**Matching a target band gap within a set of crystals of space group Cm**

Which of 15 crystals of space group Cm has a band gap of 1.856 eV, within 0.200 eV? To find out, we calculate the band gap for one candidate after another with mBJ in VASP. Structure relaxation was done separately with PBEsol before the calculations shown here.

We already have the mean atomic mass for all candidates, and it is listed here.

| candidate | mean atomic mass (u) |
|---|---|
| Al3Ga2InN6 | 34.94 |
| AlIn2P3 | 58.26 |
| AlIn3O6 | 46.74 |
| AlGa3In2Sb6 | 99.70 |
| Mg2Zn3O5 | 32.47 |
| Ge2Sb2Te3S2 | 92.86 |
| TaVO5 | 44.56 |
| Zn2CdO3 | 48.53 |
| Sc3GaInN5 | 38.94 |
| Y2HfGeO7 | 49.18 |
| AlGaO3 | 28.94 |
| YSc4AlInN7 | 36.33 |
| Y2SiGeO7 | 35.50 |
| GaIn5N6 | 60.66 |
| Zn2SeS | 60.45 |

Since earlier results for crystals of space group Cm show that those with a higher mean atomic mass mostly have a smaller band gap, we let the mean atomic mass guide which candidate comes next.

For GaIn5N6, the first candidate, the calculation yields 1.045 eV. Below target. A candidate with a lower mean atomic mass is taken: Zn2CdO3, mean atomic mass = 48.53 u, giving 1.950 eV. Since the result agrees with the target value, 1.856 eV, within the tolerance, this is the crystal we wanted.